## Screening of crystals of space group Pm for a chosen formation energy

The aim is to identify, among 12 crystals of space group Pm, one with a formation energy of -0.147 eV/atom (within 0.020 eV/atom), calculating candidates one after another with PBE+D3(BJ) in VASP. From earlier calculations, the mean nearest-neighbour distance is already known for every candidate. These values are collected below.

```
candidate       mean nearest-neighbour distance (Å)
GaIn3Te4                                     2.7391
ZrHf3Te3Se5                                  2.7148
WMo3Te7Se                                    2.7077
Sb8Te5S7                                     2.6494
PtSnSeS3                                     2.4464
Al2In2Te3Se3                                 2.6018
Sb4Te5S                                      2.9127
ZrSnP2I2                                     2.6993
ZrPtP2I2                                     2.6150
Bi4SbAs3Te6Se6                               2.8896
Bi2SeS2                                      2.7963
NbMo3Se5S3                                   2.4594
```

For crystals of space group Pm, earlier results indicate that the formation energy is mostly higher where the mean nearest-neighbour distance is larger. This relation was used to choose candidates. The search opens with ZrHf3Te3Se5, whose formation energy comes out at -1.139 eV/atom. Since the value is below the target, the next choice is Sb4Te5S, whose mean nearest-neighbour distance is larger at 2.9127 Å. The result is -0.143 eV/atom. This crystal is therefore the one sought, and the search ends here.